**Reaching a wanted volume per atom in VW2Si3Ge3 (Cm): a scan of the biaxial strain in the (001) plane**

The aim is to find the biaxial strain in the (001) plane at which the volume per atom of VW2Si3Ge3 (Cm) reaches 12.928 Å³, within 0.050 Å³. Calculations with PET-MAD-S 1.6 in UPET 0.3.1 are used to answer this. The choice is limited to -4.5, -3, -1.5 and 0 %, because runs were possible only at these settings.

Starting at 0 % gives a value of 13.915 Å³.

Up to this point the value was too high. It is known that stretching a crystal usually gives it more volume, so the search moved to -3 % and obtained 13.243 Å³.

A straight line through the last two runs reaches the target at about -4.4 %. The nearest available setting is -4.5 %, which gives 12.933 Å³.

This is within the tolerance, so the search ended after three runs.